Using GPAW with PBEsol, the minimum direct gap was computed candidate by candidate to find which of 12 crystals that contain arsenic comes to 0.337 eV within 0.040 eV. Prior to computing the properties, each structure was relaxed with r2SCAN.

The table that follows gives the mean atomic mass of each candidate, known in advance.

```
candidate     structure  mean atomic mass (u)
Al2InSbAs2         Imm2                 73.40
Al5InAs5P            Cm                 54.61
BaAsH               R3m                 71.09
B3SbAsP            P3m1                 43.35
Sc3Al3Ga2As8       Cmm2                 59.66
AlIn5As2P4         P3m1                 72.90
Ca2Mg4Bi3As        P3m1                 87.92
Ga6As5P              Cm                 68.66
BeSiAs2           I-42d                 46.74
AlGa5As2P4         P3m1                 54.11
TaNb2AsO10           Pm                 42.98
AlGa2InAs4         Amm2                 72.62
```

Among crystals that contain arsenic, a higher mean atomic mass has mostly gone with a smaller minimum direct gap in earlier results, and the choice of candidates follows this trend.

The search opens with BaAsH, whose minimum direct gap comes out at 1.041 eV. Too high. A crystal with a higher mean atomic mass is chosen, Ca2Mg4Bi3As (87.92 u), and gives 0.360 eV. Because this result lies within the tolerance, this crystal is the one sought, identified after two runs.